We seek a crystal with a formation energy of −1.16 eV/atom, within 0.09 eV/atom, among 14 crystals of three elements. Each candidate is calculated in turn with PBEsol, using Quantum ESPRESSO.

The following table gives the known mean atomic mass of each candidate.

| candidate | structure | mean atomic mass (u) |
|---|---|---|
| KNbF6 | P4_2/mcm | 30.7 |
| GeSnSe2 | Cm | 87.3 |
| Al6AsN5 | P3m1 | 25.6 |
| Al3AsN2 | Imm2 | 30.6 |
| NiPtW | Imm2 | 145.9 |
| Ga3SbN4 | P-43m | 48.4 |
| WMo2N3 | P-3m1 | 69.6 |
| Si14GePb | P-42m | 42.1 |
| Na4TiO4 | P-1 | 22.6 |
| ZrSiC2 | R3m | 35.8 |
| Cu4BrCl3 | P3m1 | 55.1 |
| AlGa5Sb6 | P31m | 92.2 |
| WMo3C4 | Imm2 | 65.0 |
| Li7TaO6 | R3 | 23.3 |

For crystals of three elements, those with a higher mean atomic mass have mostly shown a higher formation energy in earlier results. The choice of the next candidate follows this pattern. First, WMo3C4 is examined. Its formation energy is −0.23 eV/atom. The value exceeds the target, so the search moves to a lower mean atomic mass. The next candidate, ZrSiC2, has 35.8 u. It yields 0.02 eV/atom. With ZrSiC2, the value moved away from the target instead of toward it. The mean atomic mass does not account for everything. The search is continued. Since the result is too high, a candidate with a lower mean atomic mass is chosen. Na4TiO4 has a mean atomic mass of 22.6 u and gives −2.15 eV/atom. A linear estimate based on the two most recent results suggests a mean atomic mass of about 28.6 u. The nearest remaining crystal is Al3AsN2, whose mean atomic mass is 30.6 u. It gives −0.91 eV/atom. Since the result is too high, a candidate with a lower mean atomic mass is chosen. Li7TaO6 has a mean atomic mass of 23.3 u and gives −2.25 eV/atom. This result is too low. A crystal with a higher mean atomic mass is taken next. This is Al6AsN5, with a mean atomic mass of 25.6 u, and it gives −1.14 eV/atom. This crystal is therefore the one sought, and the search ends.